# Mo4Se7S (Pm): locating a target minimum direct gap as a function of strain along [100] under uniaxial stress

This search addresses the strain along [100] under uniaxial stress at which Mo4Se7S (Pm) attains a minimum direct gap of 1.510 eV (tolerance 0.003 eV), using GPAW at the HSE06@PBE level. The geometries used here were obtained from an earlier relaxation with PBE+D3(BJ). The search was confined to the discrete settings -2.4, -1.2, 0, +1.2 and +2.4 %.

A value of 1.479 eV results from the initial calculation at 0 %. Since the value is too low and its dependence on the setting is not yet known, a run at +1.2 % is added, giving 1.501 eV. The last step went in the right direction but not far enough, so +2.4 % is tried next, giving 1.518 eV. No setting meets the tolerance. The neighbouring settings +1.2 % and +2.4 % give results either side of the target of 1.510 eV, but neither lies close enough. The nearer is +2.4 %, with 1.518 eV, and a straight line between the two results reaches 1.510 eV at about +1.8 %.

A complete list of the runs, in order of execution, is provided in the following table.

```
strain (%),minimum direct gap (eV)
0,1.479
1.2,1.501
2.4,1.518
```